Goal: find the biaxial strain in the (0001) plane at which RbKAl2Ge2O8 (P3) has a volume per atom of 16.70 Å³, give or take 0.04 Å³. Method: PBE in GPAW. The settings we could run are 0, +1, +2 and +3 %. Nothing in between was computed.

The first calculation, at 0 %, gives 16.45 Å³. The value so far is too low. Since stretching a crystal usually gives it more volume, the next run goes to +1 %, which gives 16.72 Å³. Good enough. The search ends here, after two runs in total. An interpolation between runs puts exactly 16.70 Å³ at about +0.93 %.